### Selecting crystals of four elements by Fermi velocity

The Fermi velocity of 13 crystals of four elements is calculated one by one with PW91 in FLEUR until one comes to 2.9 ×10⁵ m/s within 0.1 ×10⁵ m/s. Before these calculations, all structures had been relaxed with PBEsol.

The candidates and their mean atomic masses, known in advance:

```
candidate         mean atomic mass (u)
NbVCN (P3m1)                     42.47
InBAsP (Pmm2)                    57.88
GaSbAsN (Pmm2)                   70.10
TiVSiGe (Pm)                     49.88
MnAlAgPt (F-43m)                 96.22
TiRuCN (P3m1)                    43.74
GaInAsN (Pmm2)                   68.37
AlCoNiRh (I-4m2)                 61.88
TaRuWMo (F-43m)                 140.45
TiNbCN (P3m1)                    41.70
ZnPdRuPb (P4mm)                 120.02
ScZrVMn (Pmmm)                   60.52
MnAgPtPb (F-43m)                141.27
```

Among crystals of four elements, a higher mean atomic mass has mostly gone with a higher Fermi velocity in earlier results. The choice of the next candidate relies on this, within crystals of four elements only. The first candidate is GaInAsN, with a Fermi velocity of 5.1 ×10⁵ m/s. Above target, so a lower mean atomic mass is needed. TiNbCN, at 41.70 u, gives 2.4 ×10⁵ m/s. By linear estimate from the last two results, the target lies near a mean atomic mass of 46.64 u. The closest remaining candidate, TiRuCN at 43.74 u, gives 3.0 ×10⁵ m/s. This crystal is the one sought, and the search ends after three runs.